# The biaxial strain in the (0001) plane at which Ti (hcp) reaches a target in-plane stress

For Ti (hcp), we search for the biaxial strain in the (0001) plane at which the in-plane stress equals -3.503 GPa within 0.300 GPa. All runs use MEAM in LAMMPS. Only -1.6, -0.8, +0.8 and +1.6 % are available as settings for the runs.

A first run at +0.8 % returns 1.457 GPa. We know that more stretching needs more tensile stress. With the current value too high, this points to -0.8 %, which yields -1.597 GPa. The last two runs, joined by a straight line, reach the target near -1.80 %. The run at -1.6 %, the nearest setting, returns -3.343 GPa. We accept this result, since it falls within the tolerance around the target -3.503 GPa. The search ends after three runs.

All runs from the steps above appear below, in the order of calculation.

```
strain (%)  in-plane stress (GPa)
0.8                         1.457
-0.8                       -1.597
-1.6                       -3.343
```